### How a crystal with a target electron affinity is picked out from films that contain chlorine

Among 10 films that contain chlorine, the one with an electron affinity of 5.112 eV is to be found, to within 0.100 eV. The candidates are calculated one at a time in SIESTA with PBE.

Earlier calculations have provided the band gap of all candidates. They are collected in the following table.

| candidate | crystal structure | film | band gap (eV) |
|---|---|---|---|
| Na3Ag2Cl5(11-20) | R-3m | 8.1 Å | 2.85 |
| LiAg3Cl4(100) | C2/m | 6.4 Å | 2.21 |
| CsNaCl2(11-20) | R-3m | 8.9 Å | 4.66 |
| SrCl2(110) | fluorite | 17.1 Å | 4.86 |
| InCl(001) | – | 9 Å, In at the surface | 2.00 |
| InAgCl2(001) | – | 9 Å, Ag at the surface | 2.22 |
| KClO3(100) | Pnma | 13.8 Å | 5.03 |
| Na5Br4Cl(100) | I4/mmm | 4.2 Å | 4.19 |
| BaHCl(100) | P4/nmm | 4.4 Å | 4.40 |
| Cs2PbCl6(110) | Fm-3m | 3.8 Å | 1.67 |

Earlier results for films that contain chlorine show that those with a larger band gap mostly have a smaller electron affinity. This is used to guide the choice of the next candidate. To begin with, the electron affinity of InCl(001) is calculated. It is 3.233 eV. A smaller band gap should bring the value up, so Cs2PbCl6(110) is chosen, with 1.67 eV. Its result is 5.071 eV. The target, 5.112 eV, is met within the tolerance, so the search ends with this crystal after two runs.